### The biaxial strain in the (0001) plane at which AlSb (wurtzite) reaches a target in-plane stress

The in-plane stress of AlSb (wurtzite) is calculated at several values of biaxial strain in the (0001) plane with PBE in VASP 6.6.1, until it reaches -3.0 GPa to within 0.3 GPa. The settings open to calculation are limited to -2.4, -1.2, +1.2 and +2.4 %.

The first run, at -1.2 %, gives -1.4 GPa.

At this stage the result is too high. It is known that more stretching needs more tensile stress, so the search moved to -2.4 %, which gave -3.0 GPa.

As this is within the tolerance around the target, the search ends.